## Locating a crystal of required density among crystals that contain selenium

Among 12 crystals that contain selenium we look for a crystal whose density is 2.4 g/cm³ to within 0.1 g/cm³. Each candidate is calculated separately with PBE+D3(BJ), using CP2K. The following table gives the known mean atomic mass of every candidate.

| candidate | mean atomic mass (u) |
|---|---|
| SnSeS (Cm) | 76.58 |
| Mg4ZnSe5 (I4/m) | 55.75 |
| KInSe2 (I-42d) | 77.97 |
| ZnCdTeSe (Pmm2) | 96.09 |
| GaIn3TeSe3 (P3m1) | 97.34 |
| Li2GePbSe4 (I-4) | 76.20 |
| K8SeO3 (Pm-3m) | 36.65 |
| MgAlSe2I (P2/m) | 67.23 |
| AlGaTeSe2 (R3m) | 76.45 |
| Sn3Se5S (R3) | 87.01 |
| Cu2ZnSnSe4 (I-4) | 78.38 |
| InAgSe2 (I-42d) | 95.16 |

Earlier results for crystals that contain selenium show that those with a higher mean atomic mass mostly have a higher density. This guides the choice of candidates. First, Cu2ZnSnSe4 is calculated, with a density of 5.6 g/cm³. Since the value exceeds the target, we turn to a crystal with a lower mean atomic mass, K8SeO3 (36.65 u). Its result is 2.4 g/cm³. After two runs, K8SeO3 is found to meet the target with 2.4 g/cm³.